Matching a prescribed shear modulus within a set of crystals of space group P6_3/mmc

Using SevenNet with SevenNet-l3i5, shear modulus is calculated candidate by candidate to find which of 10 crystals of space group P6_3/mmc reaches 58.58 GPa within 3.00 GPa.

The table below lists the volume per atom of each candidate, known from earlier calculations.

```
candidate	volume per atom (Å³)
GaWN2	10.66
KCuAs	25.25
ScZn2InO5	13.01
Ti3InN2	12.80
CoPtSi	12.64
BaTiTe3	31.36
GaInO3	11.99
SiGe3C2	13.23
VMn2	11.61
Mg2GaInO5	12.16
```

Guided by earlier results for crystals of space group P6_3/mmc, in which a larger volume per atom mostly accompanies a lower shear modulus, the search picks candidates accordingly. Starting with KCuAs yields 13.08 GPa. Next is SiGe3C2, whose volume per atom of 13.23 Å³ is smaller. Its result is 27.21 GPa. Since the value is too low, GaWN2 is tried next, having a smaller volume per atom of 10.66 Å³. It yields 58.92 GPa. This crystal is the one sought, and the search ends after three runs.